**The biaxial strain in the (001) plane that gives NiGe (Pnma) a chosen density**

The task is to find a biaxial strain in the (001) plane for NiGe (Pnma). At that biaxial strain in the (001) plane, the density should be 7.829 g/cm³, within 0.010 g/cm³. Calculations with PBE in VASP 6.6.1 answer this. The settings at which a calculation may be performed are restricted to -1, 0, +1 and +2 %.

Start at 0 %. The result is 7.938 g/cm³.

So far the result was too high. It is known that stretching a crystal usually lowers its density. That pointed to +2 % as the next setting. The run gave 7.792 g/cm³.

The target lies between the results at 0 % and +2 %. So the next run is at +1 %, between them. It gives 7.859 g/cm³.

Between +1 % and +2 % there is no other setting. The target, 7.829 g/cm³, falls between their results. Neither is close enough. The best result is 7.859 g/cm³, from +1 %. Interpolating linearly gives an estimate of about +1.4 %.